This search looks for the biaxial strain in the (001) plane that brings the band gap of WMo3Te6Se2 (Pm) to 0.730 eV, to within 0.005 eV, using rev-vdW-DF2 in CP2K. Runs are available at -1, -0.5, 0, +0.5 and +1 % and at no other settings.

To begin with, a run at +1 % gives 0.657 eV. Since the opening run was already at an extreme setting and fell short, the search could only move in one direction from there. It turned next to +0.5 %, which yields 0.683 eV. A linear estimate from the last two runs points to roughly -0.40 %, so the next run uses the nearest available setting, -0.5 %, and yields 0.732 eV. This result is close enough to the target of 0.730 eV, and the search stops.